### Search among crystals that contain hafnium for a crystal with a prescribed density

We sought which of 9 crystals that contain hafnium has a density of 12.81 g/cm³, within 0.20 g/cm³, calculating the density one candidate at a time with r2SCAN in the unnamed code.

The table below gives the known mean atomic mass for all candidates.

\begin{tabular}{lr}
\hline
candidate & mean atomic mass (u) \\
\hline
Hf6TaWC8 (I4/mmm) & 95.74 \\
HfTiV2Zn12 (I4/mmm) & 69.55 \\
HfTi3N4 (Cmmm) & 47.26 \\
HfTiAsC (P3m1) & 78.32 \\
ZrHfBe10 (P6/mmm) & 29.99 \\
HfTiC2 (R-3m) & 62.59 \\
Zr2HfAlN (Cmcm) & 80.39 \\
SrHfTiPbO6 (I-4) & 61.72 \\
Hf3B2 (P4/mbm) & 111.42 \\
\hline
\end{tabular}

For crystals that contain hafnium, earlier results indicate that the density is mostly higher where the mean atomic mass is higher. We use this to guide the choice.

A first calculation for HfTiAsC gives 8.83 g/cm³.

With the result below the target, we turned to Hf3B2, whose mean atomic mass of 111.42 u is higher, and found 12.73 g/cm³.

This crystal is therefore the one that was looked for, and the search ends after two runs.